Goal: find one of 9 crystals that contain gallium with a volume per atom of 29.45 Å³, within 0.50 Å³. Candidates are calculated one by one with PET-OMAD-S in UPET.

Candidates and their known mean atomic mass:

```
candidate           mean atomic mass (u)
AlGa4P5 (R3m)                       46.1
Al2GaAs2P (P3m1)                    50.8
BaLi3GaTe4 (P-43m)                  82.0
GaCuTe2 (I-42d)                     97.1
AlGa2BP4 (Pm)                       37.6
Ga4As3P (Amm2)                      66.8
Ga2InBi2As (Cm)                    124.5
Al2GaInN4 (P2/m)                    36.8
Ga3In2P5 (R3m)                      59.4
```

The choice follows a trend seen in earlier results for crystals that contain gallium. When the mean atomic mass is higher, the volume per atom is mostly larger too.

Candidate 1 is Ga4As3P, with a result of 22.03 Å³. This falls short. The next candidate, GaCuTe2, has a higher mean atomic mass of 97.1 u. Its result is 26.92 Å³. Below the target, so we move to a higher mean atomic mass. Ga2InBi2As has 124.5 u and gives 30.24 Å³. No crystal was found. The mean atomic mass of the wanted crystal is expected to lie between 97.1 u and 124.5 u, given the results and the rule that guided the search. None of the remaining candidates falls there. The nearest value came from Ga2InBi2As: 30.24 Å³. The search used three runs in total.